Using VASP 6.6.1 and r2SCAN, a series of runs was performed on Ti3V2Ge3 (P6_3/mcm) to locate the strain along [0001] under uniaxial stress at which its mean nearest-neighbour distance equals 2.5546 Å within 0.0006 Å. Runs can be carried out at -1.6, -0.8, 0, +0.8 and +1.6 % and at no other settings.

At 0 %, the initial calculation yields 2.5517 Å. So far the value is too low. It is known that stretching a crystal usually moves its atoms apart. The search therefore continues with +1.6 %, and the result is 2.5576 Å. From a linear estimate based on the last two runs, about +0.79 % is expected to give the target. The calculation is therefore run at +0.8 % and returns 2.5546 Å. The run at +0.8 %, giving 2.5546 Å, lies within the tolerance, which ends the search after three runs.